## Picking one of the crystals of space group Cm that contain nitrogen by its formation energy

Among 11 crystals of space group Cm that contain nitrogen, we want one whose formation energy is -0.31 eV/atom, within 0.05 eV/atom. The formation energy comes from r2SCAN calculations in the unnamed plane-wave code, one crystal at a time.

For each candidate, the volume per atom is known from earlier work. Here are the values.

```
candidate    volume per atom (Å³)
In4As2PN                    24.05
Ga3BSb3N                    21.90
AlGa3AsPN2                  15.61
Ga3BAs3N                    17.59
YGa2InN4                    11.92
AlGa2In3N6                  13.21
Ga3BP3N                     15.81
ScAl3Ga2N6                  11.36
Hf2Ti4C3N3                  10.59
SiGe3Sn2N8                  10.73
Al5Ga3As4N4                 16.63
```

This rule holds for crystals of space group Cm that contain nitrogen in earlier results: if the volume per atom is larger, the formation energy is mostly higher too. It guides the search.

Candidate 1 is Ga3BSb3N. We get a formation energy of 0.12 eV/atom. Too high. We move to a smaller volume per atom and choose Ga3BAs3N, whose volume per atom is 17.59 Å³. The result is -0.14 eV/atom. A linear estimate from the last two results gives a volume per atom of about 14.77 Å³. Among the crystals left, AlGa3AsPN2 is nearest, at 15.61 Å³. It gives -0.47 eV/atom. We draw a straight line through the last two results. It points to a volume per atom of about 16.57 Å³. The closest remaining crystal is Al5Ga3As4N4 (16.63 Å³). Its result is -0.30 eV/atom. This matches the target of -0.31 eV/atom. The search ends here.